The task was to find which of 14 crystals of space group I-4m2 has a minimum direct gap of 1.550 eV, within 0.090 eV. The minimum direct gap was calculated for one candidate at a time with AM05 in SIESTA.

Previously calculated volumes per atom of the candidates are listed below.

```
candidate   volume per atom (Å³)
NbAlO4                     11.54
MgZn4O5                    11.93
Ga2InN3                    12.86
NbGaO4                     12.41
ScTaO4                     13.11
B3Sb2As                    16.66
Sc2InN3                    14.77
AlGa2As3                   23.28
NaLiLu2O4                  12.29
Zn5TeSe2S2                 22.80
NbInO4                     14.19
Al4GaP5                    20.64
Ga5AsP4                    21.03
ZrHfS4                     22.98
```

Earlier results for crystals of space group I-4m2 showed that those with a larger volume per atom mostly had a smaller minimum direct gap. This trend was used to choose the next candidate.

ScTaO4 was calculated first. Its minimum direct gap came out at 2.939 eV. To bring the value down, a larger volume per atom was needed. Al4GaP5, at 20.64 Å³, was calculated and returned 1.581 eV. The requirement was met, and no further crystals were examined.